Finding the biaxial strain in the (001) plane that gives CaMnF4 (I4/mcm) the wanted maximum zone-centre phonon frequency without LO shift

Task: find the biaxial strain in the (001) plane at which the maximum zone-centre phonon frequency without LO shift of CaMnF4 (I4/mcm) reaches 415.3 cm⁻¹, within 0.5 cm⁻¹. Each trial is a SevenNet-l3i5 calculation in SevenNet 0.13.0. The settings that can be run are -2.4, -1.2, 0, +1.2 and +2.4 %, and nothing in between.

Starting at 0 %, the result is 408.5 cm⁻¹. The value is too low. One run alone does not tell the direction, so we try -2.4 % next and get 405.7 cm⁻¹. That moved away from the target. Turning to the other side, a run at +2.4 % gives 415.0 cm⁻¹. This result lies within the tolerance, and the search ends here.